Question: at which thickness of a film with (110) faces does AlNi (CsCl type) reach a mean nearest-neighbour distance of 2.4687 Å, to within 0.0007 Å? The answer comes from MACE-MPA-0 calculations run in MACE. Runs exist for 6.1, 8.2, 10.2 and 12.3 Å and for no other settings.

At 6.1 Å, the first result is 2.4585 Å. At the end of the range, the first run gave a value that is too low. That leaves settings on one side only. Next is 10.2 Å, which gives 2.4688 Å. It is within the tolerance, so the search is done after two runs.